Finding the biaxial strain in the (111) plane at which ZnSe (zinc blende) reaches a target in-plane stress

Here the task is to tune the biaxial strain in the (111) plane until the in-plane stress of ZnSe (zinc blende) is 1.056 GPa, within 0.200 GPa. The runs are done with Stillinger-Weber in LAMMPS. Keep in mind that runs exist for -2, -1, +1 and +2 % only.

Our first run is at −1 %. The result is −1.097 GPa.

The current value is too low. We know that more stretching needs more tensile stress. That points to +1 % as the next setting, and it gives 1.144 GPa.

The result is within the tolerance, and the search is finished after two runs.

For exactly 1.056 GPa, interpolating between the runs gives a setting of about +0.92 %.